## Tuning the birefringence of KBe2BO3F2 (R32) through the biaxial strain in the (0001) plane

Using VASP with PBE, we search for the biaxial strain in the (0001) plane at which the birefringence of KBe2BO3F2 (R32) equals -0.0856 to within 0.0004. Calculations can be run only at the settings -2.25, -1.5, -0.75 and 0 %.

At 0 %, the first calculation yields -0.0915. Since the first run sat at an extreme setting and gave too low a value, only one direction is left to search. The next run used -0.75 %. It gave -0.0888. By a linear estimate through the last two runs, the target lies near -1.64 %. The run at -1.5 %, the nearest available setting, gives -0.0857. This value is close enough to the target, so the search is finished.